The aim of this search is to find the share of Pb replaced by Sn at which the density of HgPb3Te3Se (Amm2) reaches 7.561 g/cm³, within 0.060 g/cm³. Each run is a PBEsol calculation in VASP 6.6.1. Runs are available only at the following settings: 0, 33.3, 66.7 and 100 %.

The search starts at 0 %, where the result is 8.377 g/cm³. With the first run at the edge of the available settings already too high, the search can only continue in one direction. It proceeds to 66.7 %, where the result is 7.590 g/cm³. The search is complete after two runs, because this value is within the tolerance.